Which of 13 crystals of space group P-3m1 has a formation energy of -0.7461 eV/atom, within 0.0600 eV/atom? We calculate the formation energy one candidate at a time with SevenNet-l3i5 in SevenNet 0.13.0.

From earlier calculations, the mean nearest-neighbour distance is already known for every candidate:

```
candidate    mean nearest-neighbour distance (Å)
CoNi3Cu2Sn6                                 2.56
Ti3Cr3Al2C4                                 2.15
Ga2InBiO6                                   2.03
Al3Co2Rh                                    2.48
CoNiAs2                                     2.42
La3Al2GaO9                                  2.07
Al3Cu2                                      2.48
AlGa3Cu4O8                                  1.90
Zn3Te2Se                                    2.79
Mn9Ag2IrN3                                  2.11
Cu3AuSn4                                    2.65
Au3Bi2PS6                                   2.71
LaAl2Pb2                                    2.95
```

Among crystals of space group P-3m1, a larger mean nearest-neighbour distance has mostly gone with a higher formation energy in earlier results. We use that to guide the choice. The search begins with Ga2InBiO6. Its formation energy is -1.5630 eV/atom. That is too low, so a crystal with a larger mean nearest-neighbour distance is next: Al3Co2Rh, whose mean nearest-neighbour distance is 2.48 Å. It gives -0.7797 eV/atom. That matches the target of -0.7461 eV/atom, and the search ends after two runs.